For Na2LiCuSe2 (P-6m2), the biaxial strain in the (0001) plane is changed until the density is 3.819 g/cm³, within 0.004 g/cm³. All runs are done with r2SCAN in the unnamed code. Only the values -1, -0.5, 0, +0.5 and +1 % can be sampled in the calculations.

A first run at -0.5 % yields 3.837 g/cm³. The value is too high at this point. We moved to 0 %, since stretching a crystal usually lowers its density. The new value is 3.816 g/cm³. This is within the tolerance of the target. The search ends here.